Finding the strain along [001] under uniaxial stress that brings Mg5ZnO6 (P2/m) to a chosen band gap

At which strain along [001] under uniaxial stress does the band gap of Mg5ZnO6 (P2/m) reach 5.329 eV, within 0.010 eV? Calculations with HSE06@PBE in GPAW 26.7.0 answer this. We take the structures as relaxed with PBE and do not relax them again. Only the settings -3.6, -2.4, -1.2 and 0 % are available for calculation.

At -2.4 %, the calculation returns 5.402 eV. That is too high, and one run does not show which way to go, so we try -1.2 %. It gives 5.331 eV. The value falls inside the tolerance around the target, which ends the search after two runs.